Selection from crystals that contain cobalt by elastic constant C13

Which of 12 crystals that contain cobalt has an elastic constant C13 of 86 GPa, within 4 GPa? The elastic constant C13 is calculated for one candidate at a time with PBE in CP2K 2026.2. The formation energy of each candidate is known from previous calculations:

\begin{tabular}{lrr}
\hline
candidate & structure & formation energy (eV/atom) \\
\hline
LuCo2SiGe & I4mm & -0.64 \\
Co2NCl & P-4m2 & 0.11 \\
Al2CoCu & P4/mmm & -0.40 \\
CoIrSi2 & P4/mmm & -0.27 \\
Al2Co & I4/mmm & -0.41 \\
CoNi3Sn4 & R3 & 0.12 \\
CoIr2Si6 & I4/mmm & -0.40 \\
CoRuSi2 & P4/mmm & -0.42 \\
CoNi2Sn6 & I4/mmm & -0.03 \\
CoPd2Si6 & I4/mmm & -0.24 \\
CoPt2Si6 & I4/mmm & -0.40 \\
CoNi2Ge6 & I4/mmm & -0.11 \\
\hline
\end{tabular}

Trend from earlier results, limited to crystals that contain cobalt: higher formation energy, mostly lower elastic constant C13. Candidates are picked accordingly.

First calculated: CoIr2Si6, at 165 GPa. This is too high, so the next candidate has a higher formation energy: CoNi2Sn6, with -0.03 eV/atom. It gives 50 GPa. From the last two points, a linear estimate points to a formation energy of roughly -0.15 eV/atom. CoNi2Ge6, with -0.11 eV/atom, is the nearest candidate left. Its result is 83 GPa. The target value 86 GPa is met by this crystal, and the search stops.